Our target is a band gap of 0.47 eV for Si5SnC6 (P3m1), with a tolerance of 0.01 eV. The setting we vary is the strain along [0001] under uniaxial stress, and each run uses PBEsol in GPAW 26.7.0. Only the settings 0, +1.5, +3 and +4.5 % can be used for runs.

A first run at +3 % yields 0.54 eV. This is above the target, and one run does not show which way to go, so a second run is made at +4.5 %. It gives 0.47 eV. With that, the target is reached within the tolerance and the workflow stops.